PBEsol calculations in GPAW, one candidate at a time, are used to find which of 11 crystals of space group P2_1/m has a minimum direct gap of 0.9 eV to within 0.1 eV.

Earlier calculations give the mean nearest-neighbour distance of each candidate:

```
candidate  mean nearest-neighbour distance (Å)
AgBi2S3Cl                                2.689
NaHO                                     1.420
AlBiS3                                   2.483
Pb3TeSe2                                 3.077
AgBi2S3Br                                2.716
TaVO5                                    1.796
ZrTiSe4                                  2.604
GaBiS3                                   2.404
InBiS3                                   2.636
NaHS                                     1.772
RbHO                                     1.571
```

In earlier results for crystals of space group P2_1/m, mean nearest-neighbour distance and minimum direct gap mostly move in opposite directions: a larger mean nearest-neighbour distance goes with a smaller minimum direct gap. The next candidate is chosen on that basis.

1. The search starts at GaBiS3, which gives a minimum direct gap of 1.5 eV.
2. Too high, so a crystal with a larger mean nearest-neighbour distance is next: AgBi2S3Br (mean nearest-neighbour distance 2.716 Å). It gives 1.2 eV.
3. A linear estimate puts the target at a mean nearest-neighbour distance of about 3.028 Å. Pb3TeSe2 comes nearest with 3.077 Å and yields 0.3 eV.

After three runs, no crystal was found. The search rule and the results point to a mean nearest-neighbour distance from 2.716 Å to 3.077 Å. No remaining candidate lies in that window. Closest so far: AgBi2S3Br, with 1.2 eV.